Screening crystals of 5 elements for a target band gap

The band gap of 16 crystals of 5 elements is calculated one by one with PBE (VASP 6.6.1) until one reaches 3.29 eV within 0.10 eV. Candidates with their formation energy, as calculated before:

```
candidate	formation energy (eV/atom)
Al3Ga2Sb2As2P (Cm)	-0.302
MnGeSb2TeSe4 (Cm)	-0.201
BaNaHfBiO6 (P4/nmm)	-2.237
Y2AlGa3In2N8 (Pm)	-0.580
Al12Ni2Rh6IrRu3 (Fmm2)	-0.916
NaTeH6O6F (R3)	-1.234
ScGe2Sb3Te4Se4 (C222)	-0.270
Al2GaInCd2O8 (Pm)	-1.894
SrLi2TaNbO7 (P4/mmm)	-2.772
La4Cu2AgHgSb8 (I-42m)	-0.696
BaCaZrHfO6 (Pmmm)	-3.267
Y4NbBi2SbS14 (C2/m)	-1.014
ZrHfSiGeO8 (Cm)	-2.731
Ba2SrTi2SnO9 (Cmmm)	-2.815
ScAlGaBiO6 (R3)	-2.314
Si2GePbN4O2 (P1)	-0.770
```

Guide for the search: in earlier results for crystals of 5 elements, band gap mostly falls as formation energy rises, a higher formation energy going with a smaller band gap.

Began with ScGe2Sb3Te4Se4, which gives 0.00 eV.

To bring the result up, SrLi2TaNbO7 is calculated next, with a lower formation energy of -2.772 eV/atom. It gives 1.61 eV.

This is too low, so the next candidate has a lower formation energy: BaCaZrHfO6, with -3.267 eV/atom. It gives 3.36 eV.

That meets the target of 3.29 eV, so this crystal is the one looked for. Stopped after three runs.